We search 12 crystals of four elements for a minimum direct gap of 1.6 eV, within 0.1 eV, using EV93 calculations in VASP 6.6.1, one candidate after another. Before these calculations, the structures had been relaxed with another method, r2SCAN.

The mean atomic mass of each candidate is already known and is listed below:

```
candidate    structure  mean atomic mass (u)
CdHg2SeS2       Cmc2_1                109.45
Zr2SiGeO8        I-4m2                 34.26
Zr2Ti2SeS7          Cm                 48.46
Ti2SiGeO8        I-4m2                 27.04
Zr2Hf2SeS7          Cm                 70.23
ZnCd4Te3Se2        R3m                105.58
Zn2CdHgSe4         R3m                 94.96
CaLa2SiO6          R-3                 44.20
MgCdSnS3          P3m1                 58.60
Mg2GaIn3O8        R-3m                 42.20
GaIn3Cd2O8        R-3m                 54.79
AlGaAu2S4          I-4                 77.36
```

In earlier results for crystals of four elements, crystals with a higher mean atomic mass mostly show a smaller minimum direct gap. That is the rule used here to select candidates.

As a first candidate, AlGaAu2S4 gives 0.9 eV. That is too low, so the next candidate should have a lower mean atomic mass: Zr2Hf2SeS7, with 70.23 u. It gives 0.7 eV. Against the rule of thumb, Zr2Hf2SeS7 takes the result further from the target. Clearly mean atomic mass is not the only factor, and the search continues. With the value below the target, GaIn3Cd2O8 is chosen for its lower mean atomic mass of 54.79 u. It yields 1.6 eV. Since the result lies within the tolerance, the search is over and this crystal is the one sought.